The question was at which biaxial strain in the (0001) plane the volume per atom of Ba2NF (P-3m1) reaches 25.01 Å³, within 0.09 Å³. It was answered by calculations with CHGNet 0.3.0 in the chgnet package. No runs can be made at settings other than 0, +1.5, +3 and +4.5 %.

The first run, at 0 %, gave 23.83 Å³. So far the value is too low. The next setting, +3 %, was picked on the side indicated by the fact that stretching a crystal usually gives it more volume, and it gave 25.06 Å³. This agrees with the target of 25.01 Å³ within the tolerance. In total, two runs were made.